Matching a wanted degree of spin polarisation near the Fermi level within crystals of space group P4/mmm

This search looks for a crystal with a degree of spin polarisation near the Fermi level of 19.71 %, within 3.00 %, among 11 crystals of space group P4/mmm. Each candidate in turn gets an MS2 calculation in VASP 6.6.1. Before these calculations, we relax all crystal structures with PBEsol. The following table gives the mean atomic mass of the candidates, known before the search.

| candidate | mean atomic mass (u) |
|---|---|
| MnGa2Ir | 96.65 |
| Nd2HgSnO6 | 70.38 |
| MnFePt6 | 160.16 |
| Ba2NbVO6 | 51.45 |
| La2VNiO6 | 48.34 |
| La2TiGaO6 | 49.14 |
| Fe5Co4Pd | 62.14 |
| FeNiPt2 | 126.17 |
| MnFePd6 | 93.66 |
| Cu2PtRh | 106.27 |
| MnGa2Ru | 73.86 |

For crystals of space group P4/mmm, earlier results indicate that the mean atomic mass and the degree of spin polarisation near the Fermi level mostly move in opposite directions. The search therefore picks candidates by their mean atomic mass.

For the first candidate, La2TiGaO6, the calculation yields a degree of spin polarisation near the Fermi level of 61.58 %.

Too high, so we turn to MnGa2Ir, whose mean atomic mass of 96.65 u is higher. It gives 16.31 %.

The last two results suggest, by a linear estimate, a mean atomic mass of about 93.08 u, so the next candidate is MnFePd6 (93.66 u). Its result is 26.56 %.

This concludes the search with no crystal found. The data collected so far, together with the rule that steers the search, require mean atomic mass between 93.66 u and 96.65 u for a crystal at 19.71 %. None of the remaining candidates meets this condition. The closest case is that of MnGa2Ir, at 16.31 %, and the search stops after three runs.